Goal: an electron affinity of 2.5 eV, with a tolerance of 0.1 eV. Candidates: 9 films that contain oxygen. Method: PBEsol in Quantum ESPRESSO, one crystal per run. The band gap of every candidate is known from earlier calculations and listed below.

```
candidate	crystal structure	film	band gap (eV)
SiO2(100)	P4_32_12	7.6 Å	5.6
SnO2(110)	rutile	13.5 Å	0.8
Mg3ZnO4(010)	C2/m	4.5 Å	0.7
YNbO4(010)	C2/c	10.9 Å	3.4
LiNbO3(001)	C2/c	9.8 Å	2.8
TiSiO4(100)	Cmmm	12.5 Å	1.3
ZrSi3O8(010)	Cmmm	9.5 Å	2.3
Mg2Sn3O8(100)	C2/m	14.8 Å	2.5
CaAlInO4(11-20)	R3m	8.5 Å	2.0
```

For films that contain oxygen, a larger band gap has mostly come with a smaller electron affinity in earlier results, and the choice uses this. First up: TiSiO4(100). Result: 6.3 eV. Too high. A crystal with a larger band gap comes next: SiO2(100), at 5.6 eV. It gives 2.4 eV. Done in two runs: this crystal is the one that was looked for.